We want the biaxial strain in the (100) plane at which Pt2PbTeS2 (P-4m2) has a mean nearest-neighbour distance of 2.4873 Å, to within 0.0006 Å. The runs below use PBE in VASP. Keep in mind that the calculations are available at -0.8, 0, +0.8 and +1.6 % and at no other settings.

Run 1 is at 0 % and yields 2.4806 Å. At this point the result is too low. It is known that stretching a crystal usually moves its atoms apart. Following that, the next run uses +0.8 %, and the value there is 2.4843 Å. From a linear estimate through the last two points, the target should be reached at roughly +1.45 %. Running at the nearest setting, +1.6 %, gives 2.4872 Å. This is acceptably close to the target of 2.4873 Å, so the search is complete.